## Search over pressure for a target lattice parameter c in Sr2NbBiO6 (I4/m)

At what pressure does the lattice parameter c of Sr2NbBiO6 (I4/m) come to 8.469 Å, within 0.004 Å? To answer this, we carried out PBEsol calculations with VASP. The setting can take only the values 0, 2.5, 5 and 7.5 GPa, and no other values were available for the calculations.

Starting at 0 GPa, we obtain 8.553 Å. Our value is too high. We know that pressure usually shortens the lattice parameters, so the next setting to try is 5 GPa, and it yields 8.495 Å.

The linear estimate based on the last two runs is about 7.2 GPa. At 7.5 GPa, the nearest setting available, the result is 8.469 Å. With this, the target of 8.469 Å is met within the tolerance, and the search is finished after three runs.

To make the procedure easier to follow, the runs described above are listed here in the order they were made.

```
pressure (GPa)  c (Å)
0               8.553
5               8.495
7.5             8.469
```